In this example we ask which of 13 films that contain selenium has an electron affinity of 3.41 eV, within 0.07 eV. The electron affinity is calculated for one candidate at a time, using HSE06+D3(BJ) in VASP. These calculations start from crystal structures that had been relaxed with PBEsol.

The following table gives the band gap for every candidate. These values were obtained in earlier calculations.

```
candidate	crystal structure	film	band gap (eV)
MgZn3SeS3(010)	Cm	9.7 Å	3.7
ZnCd4Se2S3(100)	Imm2	4.1 Å	3.1
BaSe(001)	rock salt	6.6 Å	2.9
GaInSeS(100)	Pmn2_1	5.8 Å	1.3
Mg4TeSe3(010)	Cm	10.8 Å	3.5
Zn5Se2S3(110)	–	10 Å, Se at the surface	3.3
GaCuSe2(110)	I-42d	7.9 Å	2.2
ZnSe(11-20)	wurtzite	11.9 Å	3.1
Sn3Se2O4(001)	–	8 Å, Se at the surface	1.4
Cd2HgSeS2(11-20)	P3m1	4.2 Å	2.6
Bi2SeO2(101)	I4/mmm	11.1 Å	2.1
CdHgTeSe(11-20)	R3m	4.5 Å	2.3
LiAsSe2(110)	C2/m	10.9 Å	0.9
```

Within films that contain selenium, earlier results show that the electron affinity is mostly smaller when the band gap is larger. This observation guides the choice that follows.

Our starting candidate is Mg4TeSe3(010), whose electron affinity is found to be 3.13 eV. We are below the target, so we look for a smaller band gap. The choice falls on ZnCd4Se2S3(100), with 3.1 eV, which gives 3.39 eV. This crystal therefore meets the target of 3.41 eV, and the search is complete. It took two runs.